For ZrHfN2 (P4/mmm), the share of N replaced by C is varied until the lattice parameter a is 3.229 Å within 0.004 Å. Each run is a PBEsol calculation in VASP 6.6.1. Possible settings: 0, 25, 50, 75 and 100 % only.

The first run, at 100 %, gives 3.280 Å. The first run used an extreme setting and gave a value that is too high, so only settings on one side remain. Next is 75 %, which gives 3.259 Å. A straight line through the last two runs reaches the target at about 39 %. The nearest available setting is 50 %, which gives 3.236 Å. The step helped but fell short. Continuing to 25 % gives 3.218 Å. No setting meets the target of 3.229 Å. The results of 25 % and 50 %, neighbouring settings, lie on either side of it, but neither is within the tolerance. Closest is 50 %, with 3.236 Å. A straight line between the two results reaches 3.229 Å at about 40 %.